Target: a formation energy of -0.937 eV/atom, within 0.080 eV/atom, among 12 crystals that contain titanium. Candidates are computed in turn with PBE in CP2K. Known mean atomic mass of the candidates:

| candidate | mean atomic mass (u) |
|---|---|
| Sr2ZrTiS6 (P-3m1) | 50.7 |
| HfTi2Pb3O9 (Pmm2) | 69.3 |
| Ti3GeAs4O2 (P1) | 54.8 |
| TiSiN2O (Cc) | 24.0 |
| Zr4HfTi2WN8 (I4/mmm) | 58.4 |
| Ti2SiN (R-3m) | 34.5 |
| Ti2PtWSi4 (Pm) | 73.4 |
| TiW5 (Cmmm) | 161.2 |
| Ti2NiPtSi2 (Pmc2_1) | 67.6 |
| TiNbW2O8 (Cmmm) | 53.0 |
| TiTaSi2 (Cmmm) | 71.2 |
| HfTi3Si6Ge2 (P2) | 53.0 |

Among crystals that contain titanium, those whose mean atomic mass is higher have mostly shown a higher formation energy in earlier results. The search uses this as a guide.

The first candidate, Ti2PtWSi4, gives -0.419 eV/atom. To come down, the next choice is Sr2ZrTiS6, whose mean atomic mass of 50.7 u is lower. It gives -1.608 eV/atom. From the last two results, a straight line points to a mean atomic mass near 63.5 u. Ti2NiPtSi2 is nearest among those left, with 67.6 u, and gives -0.936 eV/atom. With this result the search has found its crystal, after three runs.